Goal: a lattice parameter c of 9.4839 Å (tolerance 0.0400 Å) for LaSbI2N2 (Pmm2), by adjusting the pressure. Method: PBE+D3(BJ) in VASP 6.6.1. My runs are restricted to a fixed set of settings, namely 0, 1, 2 and 4 GPa.

The first run, at 0 GPa, gave 9.9365 Å.

The last value was too high. Because pressure usually shortens the lattice parameters, I chose 1 GPa for the next run, and it gave 9.7282 Å.

The linear estimate from the two latest runs is 2.2 GPa. Taking the nearest setting, 2 GPa, I obtained 9.5822 Å.

I continued in the same direction to 4 GPa, since the previous step had not gone far enough. It gave 9.3837 Å.

I found no setting that gives 9.4839 Å within the tolerance. The settings 2 GPa and 4 GPa are adjacent, and their results lie on either side of the target without reaching it. Of the two, 2 GPa comes closest with 9.5822 Å. Interpolating linearly, the target would be reached at about 3.0 GPa.